**YRu2Si2 (I4/mmm): lattice parameter a controlled by pressure**

The question is which pressure gives YRu2Si2 (I4/mmm) a lattice parameter a of 4.109 Å, allowing 0.005 Å. It is settled by PET-OMat-S calculations in UPET 0.3.1. Of all possible settings, only 0, 4, 8 and 12 GPa are covered by calculations.

Starting at 8 GPa yields 4.121 Å. Given that pressure usually shortens the lattice parameters, and that the present result is too high, the search continues with 12 GPa. The value there is 4.095 Å. The search ends without a match. The target of 4.109 Å falls between the results for 8 GPa and 12 GPa, two neighbouring settings, and neither is within the tolerance. 8 GPa is closer, with 4.121 Å, and a straight line between the results meets the target at about 9.8 GPa.